Calculations with r2SCAN+D4 in the unnamed code were made, one candidate at a time, to find which of 14 films that contain oxygen reached a band gap of 4.0 eV, within 0.2 eV.

Values of the mean nearest-neighbour distance for all candidates came from earlier calculations and are shown below.

| candidate | crystal structure | film | mean nearest-neighbour distance (Å) |
|---|---|---|---|
| Sr3Al2O6(101) | I4/mmm | 11.0 Å | 2.02 |
| KAg2AsO4(100) | I-42m | 11.8 Å | 1.96 |
| ZnCd3O4(010) | C2/m | 4.9 Å | 2.03 |
| Ag2O3(110) | Fdd2 | 16.2 Å | 1.98 |
| LaInO(100) | P4/nmm | 10.1 Å | 2.51 |
| SiO2(101) | P4_12_12 | 8.2 Å | 1.62 |
| In2O3(0001) | R-3c | 7.3 Å | 2.06 |
| Li3Al2GaO6(010) | C2/m | 8.5 Å | 1.88 |
| LaCuO2(10-10) | R-3m | 6.7 Å | 1.88 |
| ZnCdO2(110) | P4/mmm | 9.0 Å | 2.16 |
| Ba2Sr2P2O(100) | I4/mmm | 7.2 Å | 2.76 |
| MgO(11-20) | wurtzite | 16.5 Å | 1.95 |
| SrZnO2(010) | Pnma | 5.0 Å | 2.00 |
| MgZnO2(110) | P4/mmm | 8.5 Å | 2.10 |

Among films that contain oxygen, earlier results had shown that a larger mean nearest-neighbour distance was mostly accompanied by a smaller band gap. I used this to choose the next candidate.

1. The first candidate was SiO2(101), whose band gap came out as 6.3 eV.
2. To bring the value down, the search moved to a larger mean nearest-neighbour distance: MgO(11-20), with 1.95 Å, gave 3.9 eV.

This crystal met the target within the tolerance, which concluded the search after two runs.